Finding a suitable minimum direct gap among crystals of space group C2/m

This example shows how to search 16 crystals of space group C2/m for a minimum direct gap of 4.035 eV, to within 0.100 eV, by calculating the minimum direct gap of one candidate at a time with LDA in VASP. Before we begin, it helps to look at the mean nearest-neighbour distance of each candidate, known from earlier calculations.

| candidate | mean nearest-neighbour distance (Å) |
|---|---|
| Li2TaNbN4 | 2.12 |
| Si3GeO8 | 1.77 |
| Al3InO6 | 1.82 |
| La2AlBiO6 | 2.04 |
| In2Ge2O7 | 1.81 |
| Li2TaVO6 | 1.90 |
| Ba4HfSnO8 | 2.22 |
| Li2MnO3 | 1.91 |
| Si3SnO8 | 1.80 |
| Sc2O3 | 2.01 |
| Sc2Si2O7 | 1.70 |
| La2ScAlO6 | 2.00 |
| Sc3AlIn2N6 | 2.15 |
| La2LuAlO6 | 2.02 |
| Li5AuCl6 | 2.38 |
| SnSeS | 2.61 |

A helpful pattern from earlier results on crystals of space group C2/m is that a larger mean nearest-neighbour distance usually comes with a smaller minimum direct gap. We follow it when choosing.

The search starts with La2LuAlO6, for which we obtain 3.896 eV. Too low. Following the rule of thumb, we move to a smaller mean nearest-neighbour distance and try La2ScAlO6 (2.00 Å), which gives 4.052 eV. The result is near enough to 4.035 eV, and this crystal is the one we wanted.